**Finding the biaxial strain in the (001) plane that gives Ga3AlN4 (Cm) the wanted minimum direct gap**

The goal is a minimum direct gap of 2.13 eV for Ga3AlN4 (Cm), within 0.02 eV. We change the biaxial strain in the (001) plane and calculate the minimum direct gap with PBEsol, using GPAW 26.7.0. The crystal structures were relaxed beforehand with another method, PBE. Pick the setting from this list: -1, 0, +1 and +2 %. Other values cannot be run.

The first run is at 0 %. It gives 2.27 eV. This is too high. One run does not show which way to go. So we make a second run at -1 %. It gives 2.32 eV.

We draw a straight line through the last two results. It meets the target at about +2.8 %. We run at +2 %, the closest setting we have, and get 1.96 eV. A linear estimate from the last two runs gives about +0.6 %. The nearest setting available is +1 %. There we get 2.13 eV. This is close enough to 2.13 eV. We stop after four runs.